Aim: find the pressure at which Si3Ge (P2_1/m) has a mean nearest-neighbour distance of 2.357 Å, within 0.002 Å. Method: PBE, run in GPAW. The available settings are 0, 1.5, 3 and 4.5 GPa, and no others.

At 0 GPa, the first calculation gives 2.384 Å. 1.5 GPa is tried next because the value so far is too high and pressure usually brings the atoms closer together. The result is 2.370 Å. The last two runs, joined by a straight line, point to about 2.9 GPa. The run is made at 3 GPa, the nearest setting, and gives 2.357 Å. This is close enough, and the search ends.